My aim was a crystal with a Young's modulus of 298.35 GPa, within 9.00 GPa, chosen from 8 crystals of space group P2/m. I calculated each candidate's Young's modulus in turn with PET-OMAD-S in UPET 0.3.1. Before choosing, it helps to look at the formation energy of the candidates, which earlier calculations have already supplied. The table below gathers them.

```
candidate   formation energy (eV/atom)
Li2ScTaSe4                      -1.232
Li2ScTaTe4                      -0.808
Li2ScTaS4                       -1.483
Zn3Pt4Sn3                       -0.430
Ta3Nb                            0.000
HfTaNb2N4                       -1.357
Zn3Pt4Si3                       -0.554
Sc2AlInN4                       -1.247
```

Earlier results for crystals of space group P2/m show that those with a higher formation energy mostly have a lower Young's modulus, and I used this to guide my choice.

The search opens with Zn3Pt4Sn3, whose Young's modulus turns out to be 99.39 GPa.

Since the value is too low, I chose Sc2AlInN4, with a formation energy of -1.247 eV/atom, which is lower. The result is 303.36 GPa.

With this, the search is over: this crystal is the one I was after.